The target is a volume per atom of 24.491 Å³ for Al2InAs3 (Imm2), with a tolerance of 0.010 Å³. Runs with PBEsol in GPAW are made at different values of the strain along [001] under uniaxial stress until it is met. The accessible settings are limited to -1, 0, +1 and +2 %.

The initial run is made at +2 % and gives 24.646 Å³.

Because stretching a crystal usually gives it more volume, the search can respond to a value that is too high in a definite way. It continues with +1 %. That run gives 24.566 Å³.

Fitting a straight line through the last two runs suggests about +0.1 %. At 0 %, the nearest available setting, the value is 24.488 Å³.

This meets the target of 24.491 Å³ within the tolerance. Three runs were needed in total.